We want the biaxial strain in the (001) plane at which Ni2Ir2SiGe3 (Pm) has a mean nearest-neighbour distance of 2.3821 Å, give or take 0.0006 Å. The runs below use PBEsol in VASP 6.6.1. For this one, runs can be done at 0, +1, +2 and +3 % and nowhere in between.

The run at +1 % is the starting point, and it yields 2.3738 Å. At this point the result is too low. The physics helps here: stretching a crystal usually moves its atoms apart. So +2 % is the sensible next step, and it returns 2.3780 Å. Fitting a straight line to the last two runs suggests +3.0 %. The closest setting on offer is +3 %, and the result is 2.3822 Å. That meets the target within the tolerance, and the search ends here.